The target is a film height of 4.98 Å for GaInSeS (single layer), within 0.01 Å, and the setting to be found is the biaxial strain in its plane. All runs use LDA in GPAW. The available settings are limited to -1.5, 0, +1.5 and +3 %, and no runs are possible between or beyond them.

At +3 %, the first calculation gives 4.86 Å. The starting setting sat at the edge of what is available, and the value it produced is too low. That leaves only settings on one side. Running 0 % next gives 4.97 Å. This meets the target: at 0 %, the value is 4.97 Å. In total, two runs were needed.